The question was which of 11 crystals of space group Cmmm had a volume per atom of 12.907 Å³, within 0.700 Å³. We calculated the volume per atom one candidate at a time, with PBE+D3(BJ) in VASP.

This was the mean atomic mass we already knew for each candidate:

```
candidate  mean atomic mass (u)
AlAuH4                     38.0
TaBiF8                     54.2
SiGeO4                     27.5
OsI2Cl2                   103.0
TiSiN2F2                   23.7
BiCl4                      70.2
GaAuF4                     57.1
TaAsF8                     40.8
GaCuF4                     34.9
AlAuBr4                    90.6
SbBr4                      88.3
```

Earlier results for crystals of space group Cmmm showed that those with a higher mean atomic mass mostly had a larger volume per atom. We used that to guide the choice.

We started with SiGeO4, which gave 8.789 Å³. To bring the value up, the next pick had a higher mean atomic mass. It was TaAsF8, whose mean atomic mass was 40.8 u, and the result was 15.204 Å³. Joining the last two results with a straight line, we put the target at a mean atomic mass of roughly 36.0 u. We took GaCuF4, the closest one left at 34.9 u, and got 12.669 Å³. So this crystal was the one, and the search ended.